We now seek, among 9 crystals of space group Cmcm, a crystal with a density of 4.53 g/cm³, allowing 0.20 g/cm³. The density is obtained with r2SCAN in GPAW 26.7.0 for one candidate after another. The table below gives the mean atomic mass of each candidate, which is known beforehand.

\begin{tabular}{lr}
\hline
candidate & mean atomic mass (u) \\
\hline
HfNi & 119 \\
TiNi & 53 \\
NaBF4 & 18 \\
AlIn3Te4 & 110 \\
NaMgF3 & 21 \\
CuI & 95 \\
AlSb & 74 \\
ZrNi & 75 \\
In & 115 \\
\hline
\end{tabular}

The choice is guided by what earlier results show for crystals of space group Cmcm: a higher mean atomic mass usually comes with a higher density. The search starts with ZrNi. Its density is 7.53 g/cm³. Too high. Following the rule of thumb, we choose NaMgF3, whose mean atomic mass of 21 u is lower, and find 3.15 g/cm³. Too low. Following the rule of thumb, we choose TiNi, whose mean atomic mass of 53 u is higher, and find 6.54 g/cm³. The search therefore finishes without finding the crystal it was meant to find. From the values obtained and the rule behind the choice of candidates, one expects that crystal to have a mean atomic mass in the range from 21 u to 53 u. The candidates still untried all lie outside this range. The closest value seen so far is 3.15 g/cm³, obtained for NaMgF3.